We calculate the mean nearest-neighbour distance of 13 crystals of space group C2/c one by one with PET-OMat-S in UPET until one reaches 2.2073 Å within 0.0400 Å. The table below lists the known mean atomic mass of every candidate.

| candidate | mean atomic mass (u) |
|---|---|
| VWN2 | 65.70 |
| Ni3Pt | 92.79 |
| RhRu2 | 101.68 |
| GaCuW2O8 | 52.41 |
| CaNiSi2O6 | 25.09 |
| Cu2PbO2 | 73.26 |
| TiTaWC3 | 74.78 |
| Mg3Al2N4 | 20.32 |
| CsFeTe2 | 110.99 |
| Li5HfP3 | 34.01 |
| V2O5 | 25.98 |
| TaAsO5 | 47.98 |
| CsLuC2O6 | 42.79 |

Earlier results for crystals of space group C2/c show that those with a higher mean atomic mass mostly have a larger mean nearest-neighbour distance. This guides the choice of candidates.

1. The search starts at Cu2PbO2, whose mean nearest-neighbour distance is 1.9510 Å.
2. The value falls short of the target, so we move to Ni3Pt, whose mean atomic mass of 92.79 u is higher. It gives 2.5108 Å.
3. Drawing a straight line through the two latest results, we expect the target at a mean atomic mass of about 82.20 u. We take TiTaWC3, at 74.78 u the closest left, and obtain 2.1797 Å.

This crystal is the one the search looks for, so it ends here.